The target is a minimum direct gap of 3.545 eV ± 0.008 eV for Ba2LaTaO6 (C2/m). The required biaxial strain in the (001) plane is found from PW91 runs in SIESTA. Calculations are available only at -2, -1, 0, +1 and +2 %.

The run at +1 % returns 3.586 eV. This is too high, and one run does not show the direction, so a second run follows at −1 %. It gives 3.663 eV. The linear estimate is about +2.1 %. Its nearest available setting, +2 %, returns 3.542 eV. This is within tolerance of the target, and no further runs are needed.